Pressure needed for Sr2InCu3O7 (Pmmm) to reach a target density

For Sr2InCu3O7 (Pmmm), the pressure was sought at which the density equalled 6.325 g/cm³ to within 0.020 g/cm³. All runs used PBE in the unnamed code. Only the settings 0, 2, 4 and 8 GPa were available for runs.

A first calculation at 0 GPa returned 5.981 g/cm³. It was known that pressure raises the density. As the current value was too low, the search moved to 2 GPa, which gave 6.078 g/cm³.

A straight-line estimate through the last two results gave roughly 7.1 GPa. Rounded to the nearest available setting, 8 GPa, this yielded 6.337 g/cm³. The run at 8 GPa gave 6.337 g/cm³, which met the target of 6.325 g/cm³. In total, three runs were needed.